The aim was to find the biaxial strain in the (0001) plane at which the volume per atom of AlBPN (P3m1) reached 11.22 Å³, within 0.03 Å³. This was answered with PBEsol calculations in Quantum ESPRESSO 7.5. The set of settings was fixed in advance at -3, -2, -1 and 0 %, so runs could be made at these values only.

The first run, at -2 %, gave 11.05 Å³.

With the value so far too low, the search moved to the side indicated by the physics, because stretching a crystal usually gives it more volume. The run at 0 % gave 11.43 Å³.

A linear estimate from the last two runs put the target at about -1.1 %. The run was made at -1 %, the nearest available, and gave 11.24 Å³.

That met the target of 11.22 Å³ within the tolerance, so the search stopped.